We determine the biaxial strain in the (0001) plane at which MgTiBi2O6 (R-3) attains a minimum direct gap of 2.459 eV to within 0.005 eV, using PBEsol in VASP 6.6.1. Runs can be carried out only at -3, -1.5, 0, +1.5 and +3 %, with no intermediate settings.

The first run, at -1.5 %, gives 2.443 eV. The value is too low. To learn which way to move, a second run at 0 % is made, giving 2.469 eV. The target of 2.459 eV lies between the results for the neighbouring settings -1.5 % and 0 %, but neither is within the tolerance. The closest is 0 %, with 2.469 eV. Linear interpolation between the two places the target at about -0.6 %.